For In2O3 (R-3c), the share of In replaced by Al is changed until the formation energy is -2.6034 eV/atom, within 0.0800 eV/atom. All runs are done with r2SCAN in VASP. Only the values 0, 25, 50, 75 and 100 % can be sampled in the calculations.

We start at 0 %. The result is -1.8570 eV/atom. Run one used the outermost setting, and the value came out too high. The remaining settings are all on one side. The search moved to 50 %. This run gave -2.5639 eV/atom. The result is within the tolerance, so the search stops. In total we made two runs.